Calculations with r2SCAN in VASP are used to find which of 10 films that contain chlorine has an ionisation energy of 2.806 eV. Candidates are taken one by one, and a deviation of up to 0.100 eV is accepted. The table below gives the band gap of every candidate, taken from earlier calculations.

| candidate | crystal structure | film | band gap (eV) |
|---|---|---|---|
| AgCl(001) | rock salt | 5.5 Å | 1.9 |
| Ba2TlPCl2(11-20) | P-6m2 | 8.9 Å | 0.7 |
| CsClO3(11-20) | R3m | 6.3 Å | 6.0 |
| CsCl(001) | rock salt | 10.6 Å | 5.4 |
| CdHClO(11-20) | P6_3mc | 5.5 Å | 3.5 |
| CaBrCl(110) | P2/m | 3.5 Å | 4.8 |
| CsICl2(10-10) | R-3m | 5.4 Å | 2.4 |
| SrCl2(100) | Pnnm | 13.2 Å | 5.7 |
| CsGeBr2Cl(010) | Cm | 16.0 Å | 2.6 |
| Mg2PCl(11-20) | P-6m2 | 13.4 Å | 2.0 |

Earlier results for films that contain chlorine show that those with a larger band gap mostly have a higher ionisation energy. This guides the choice of the next candidate.

The first calculation, for CsGeBr2Cl(010), gives 5.804 eV. The result is above the target. A crystal with a smaller band gap is next, AgCl(001) at 1.9 eV, and it gives 6.004 eV. Contrary to the rule of thumb, AgCl(001) takes the value away from the target. So the band gap does not settle everything. The search proceeds. Since the value is too high, Ba2TlPCl2(11-20) is chosen next for its smaller band gap, 0.7 eV. It gives 2.845 eV. The result meets the target value 2.806 eV. This crystal is the one sought, found after three runs.